## Selection of crystals that contain platinum by mean nearest-neighbour distance

The task is to identify which of 12 crystals that contain platinum has a mean nearest-neighbour distance of 2.573 Å, within 0.010 Å. The mean nearest-neighbour distance is calculated for one candidate at a time with SevenNet-l3i5 in SevenNet.

Known values of the mean atomic mass for the candidates are as follows.

| candidate | structure | mean atomic mass (u) |
|---|---|---|
| CuPtTeS | I-4m2 | 104.6 |
| PtSn3Se2S6 | C2 | 75.1 |
| PdPt2RuSi4 | Pm | 88.7 |
| Pt2Mo | Immm | 162.0 |
| Co2NiPtSi8 | R3m | 49.7 |
| Al2Pt | antifluorite | 83.0 |
| FeCoNiPt | P2/m | 92.1 |
| Co2Ni5Pt | P4/mmm | 75.8 |
| Au2PdPt12 | C2/m | 189.4 |
| CoNi3PdPt3 | P-4m2 | 115.8 |
| Au4Pt | Immm | 196.6 |
| PtIr | Cmmm | 193.7 |

Previous results for crystals that contain platinum suggest that a higher mean atomic mass is mostly accompanied by a larger mean nearest-neighbour distance. The next candidate is chosen on this basis.

1. Starting with CuPtTeS, the calculation yields a mean nearest-neighbour distance of 2.473 Å.
2. To raise the result, the next crystal has a higher mean atomic mass: CoNi3PdPt3, at 115.8 u. Its calculation gives 2.565 Å.

The crystal sought has thus been found after two runs.